**Mean nearest-neighbour distance across crystals of space group R-3m that contain molybdenum: finding a suitable candidate**

Target: a mean nearest-neighbour distance of 2.746 Å, within 0.030 Å. Candidates: 15 crystals of space group R-3m that contain molybdenum. Method: PBEsol in VASP, one crystal per run.

Each candidate's mean atomic mass is known beforehand and appears in the table below.

```json
[
  {"candidate": "W3Mo", "mean atomic mass (u)": 161.87},
  {"candidate": "Zr2Mo2C3N", "mean atomic mass (u)": 53.05},
  {"candidate": "TiMoSi2", "mean atomic mass (u)": 50.00},
  {"candidate": "MoSn3S8", "mean atomic mass (u)": 59.05},
  {"candidate": "Zr2HfMoF12", "mean atomic mass (u)": 42.80},
  {"candidate": "Co7Mo6", "mean atomic mass (u)": 76.02},
  {"candidate": "MoSiN2", "mean atomic mass (u)": 38.01},
  {"candidate": "NbMoSi2", "mean atomic mass (u)": 61.26},
  {"candidate": "Al2Mo5", "mean atomic mass (u)": 76.24},
  {"candidate": "Ta2Mo3", "mean atomic mass (u)": 129.95},
  {"candidate": "Ta4MoC5", "mean atomic mass (u)": 87.98},
  {"candidate": "Hf2Mo2CN3", "mean atomic mass (u)": 75.36},
  {"candidate": "Mo4Se3", "mean atomic mass (u)": 88.67},
  {"candidate": "Ti3Mo2N5", "mean atomic mass (u)": 40.55},
  {"candidate": "Hf3MoC4", "mean atomic mass (u)": 84.93}
]
```

Among crystals of space group R-3m that contain molybdenum, a higher mean atomic mass has mostly gone with a larger mean nearest-neighbour distance in earlier results, and this guides which candidate to try next.

1. The calculation for Al2Mo5, our first candidate, returns 2.611 Å.
2. Too low. We move to a crystal with a higher mean atomic mass, namely Mo4Se3 (88.67 u), which gives 2.510 Å.
3. With Mo4Se3, the value moved further from the target, which the rule of thumb did not predict. Mean atomic mass alone is not enough, so we keep searching. To bring the value up toward the target, we try a higher mean atomic mass. Ta2Mo3, at 129.95 u, gives 2.725 Å.

This crystal meets the target of 2.746 Å within the tolerance, so it is the one we were looking for, found after three runs.